The aim here is to find the biaxial strain in the (0001) plane at which the volume per atom of Zr6FeTe2 (P-62m) reaches 20.684 Å³, within 0.070 Å³. Calculations with PBE in Quantum ESPRESSO 7.5 provide the answer. Because runs can only be performed at -3, -1.5, 0, +1.5 and +3 %, the question comes down to choosing among these settings.

The first run, at 0 %, gives 21.257 Å³. It is known that stretching a crystal usually gives it more volume. Since the value found so far is too high, the search shifts accordingly to -1.5 %, where the result is 20.913 Å³. On a linear estimate, the target lies at about -2.5 %. The nearest setting that can be used is -3 %, and it gives 20.641 Å³. With that, the target of 20.684 Å³ is met within the tolerance, and three runs turned out to be enough.

For reference, all of these runs are collected here in the sequence in which they were made.

```
strain (%)  volume per atom (Å³)
0                         21.257
-1.5                      20.913
-3                        20.641
```